We calculate the density of Tl3Br2Cl (P-6m2) with PBE in VASP at several values of the biaxial strain in the (0001) plane until it equals 5.84 g/cm³ within 0.02 g/cm³. The search is restricted to the settings -2.4, -1.2, 0, +1.2 and +2.4 %.

The first run, at 0 %, gives 6.00 g/cm³. The value is too high. Since stretching a crystal usually lowers its density, the next setting is +1.2 %, which gives 5.92 g/cm³. A linear estimate puts the target at about +2.4 %, so +2.4 % is next and gives 5.84 g/cm³. +2.4 % meets the target with 5.84 g/cm³. Total: three runs.